Target: a density of 4.193 g/cm³ for GaP (zinc blende), within 0.005 g/cm³. Setting to vary: strain along [110] under uniaxial stress. Each value is calculated with LDA in SIESTA 5.4.2. The setting is limited to a fixed set. It can take -2, -1, 0, +1 and +2 %, and nothing in between.

At 0 %, the first run gives 4.213 g/cm³. So far the value is too high. Physics helps here: stretching a crystal usually lowers its density. The next run therefore uses +1 % and gives 4.190 g/cm³. Close enough. The search stops after two runs.